Which of the crystals of three elements has the wanted heat capacity at 300 K

The task is to find a crystal with a heat capacity at 300 K of 25.02 J/(K·mol of atoms), within 0.20 J/(K·mol of atoms), among 10 crystals of three elements. Each candidate is calculated separately with PET-OMAD-S in UPET 0.3.1.

Earlier calculations give the mean nearest-neighbour distance of every candidate. These values are collected in the following table.

```
candidate          mean nearest-neighbour distance (Å)
BeCd2Se3 (I-4m2)                                  2.45
Zr4PN3 (Pm-3m)                                    2.38
TlBiTe2 (R-3m)                                    3.18
In4SbP3 (P-43m)                                   2.60
Mg2AgRh (Heusler)                                 2.74
Hf3TiH8 (I4/mmm)                                  1.96
GaInAs2 (R3m)                                     2.50
PbSnS2 (R-3m)                                     2.89
AlNiCu2 (P2/m)                                    2.47
CsK3F4 (Pm-3m)                                    2.77
```

Earlier results for crystals of three elements show that those with a larger mean nearest-neighbour distance mostly have a higher heat capacity at 300 K. This trend guides the choice of the next candidate. Starting with AlNiCu2, we obtain 23.39 J/(K·mol of atoms). This is too low, so a crystal with a larger mean nearest-neighbour distance comes next. It is GaInAs2, with a mean nearest-neighbour distance of 2.50 Å, and it gives 23.69 J/(K·mol of atoms). Since the value is too low, the next candidate should have a larger mean nearest-neighbour distance. For In4SbP3 (2.60 Å), the result is 23.22 J/(K·mol of atoms). The result for In4SbP3 moved away from the target, against the rule of thumb. The mean nearest-neighbour distance is evidently not all that counts. The search continues. The next candidate, CsK3F4, has a larger mean nearest-neighbour distance of 2.77 Å, since the last result was too low. It gives 25.16 J/(K·mol of atoms). This meets the target of 25.02 J/(K·mol of atoms) within the tolerance. The crystal sought has been found after four runs.